Screening crystals that contain carbon for a target elastic constant C44

Using UPET 0.3.1 with PET-OMat-S, I went through 10 crystals that contain carbon one at a time to find one with an elastic constant C44 of 61 GPa, within 6 GPa.

Here is the formation energy for each candidate, taken from earlier calculations.

| candidate | structure | formation energy (eV/atom) |
|---|---|---|
| Ti6AlGaC2 | P4/mmm | -0.64 |
| K4ZnSeC | R3m | 0.00 |
| Ta6VSiC4 | P-6m2 | -0.49 |
| Co4C | Pm-3m | 0.19 |
| Ti3Fe6Sn2C | P-3m1 | 0.03 |
| W2SiC | R-3m | 0.10 |
| ZrSiC2 | R3m | 0.03 |
| TaNbWC3 | P3m1 | -0.31 |
| SiGe3C | R3m | 0.46 |
| TaVC2 | I4_1/amd | -0.52 |

Among crystals that contain carbon, a higher formation energy has mostly gone with a lower elastic constant C44 in earlier results, so the search uses that as a guide.

1. Candidate 1 is SiGe3C, with an elastic constant C44 of 50 GPa.
2. The result is below the target, so the next candidate should have a lower formation energy. Co4C has 0.19 eV/atom and comes out at 63 GPa.

This result fits, so this crystal is the answer and the search ends.